The task: find the biaxial strain in the (001) plane at which CrCo2Pd3O6 (C2/m) has a mean nearest-neighbour distance of 1.956 Å, within 0.001 Å. We calculate with PET-OMat-S in UPET. Here the calculation accepts only a few settings, namely -1.5, -0.75, 0, +0.75 and +1.5 %.

At 0 %, our first run yields 1.950 Å. The last value is too low, and stretching a crystal usually moves its atoms apart. So we step to +1.5 %, where the calculation returns 1.959 Å.

If we draw a straight line through the last two results, it hits the target near +1.00 %. At +0.75 %, the nearest setting, we obtain 1.954 Å. The search ends without a match. Between the neighbouring settings +0.75 % and +1.5 % the result crosses 1.956 Å, yet both miss the tolerance. +0.75 % gives the nearest value, 1.954 Å, and the crossing lies at about +1.05 % by linear interpolation.

The following table gathers each of these runs in the sequence we performed them.

| strain (%) | mean nearest-neighbour distance (Å) |
|---|---|
| 0 | 1.950 |
| 1.5 | 1.959 |
| 0.75 | 1.954 |